To find a minimum direct gap of 3.96 eV, within 0.20 eV, among 13 crystals that contain silicon, we calculate the minimum direct gap of single candidates in turn, with PBE+D3 in Quantum ESPRESSO. Before these calculations, the structures were relaxed with a different method, PBEsol.

We start from the mean atomic mass of the candidates, known in advance and given in the following table.

```
candidate,structure,mean atomic mass (u)
SiO2,P6_3/mmc,20
Si3PbC4,Amm2,42
Mg2SiO4,Pbam,20
Mg2SiO4,Pnma,20
Si3N4,P6_3/m,20
Si3N4,Fd-3m,20
Mg2SiO4,spinel,20
SiO2,rutile,20
Si3GeO8,Cmmm,24
SiGeO4,Cmmm,27
Mg2SiO4,P-3m1,20
Sr6SiGeO2,Imm2,66
Si2GeN4,Cc,26
```

Earlier results for crystals that contain silicon show that those with a higher mean atomic mass mostly have a smaller minimum direct gap. We use this to guide the choice.

The first candidate is SiGeO4, and its minimum direct gap comes out as 3.12 eV. We fall short of the target, so the next candidate is SiO2 (P6_3/mmc), with a lower mean atomic mass of 20 u. Its result is 5.42 eV. A straight line through the last two results puts the target at a mean atomic mass of about 24 u. Among the crystals left, Si3GeO8 comes nearest, with 24 u, and it gives 3.94 eV. This crystal meets the requirement, which completes the search.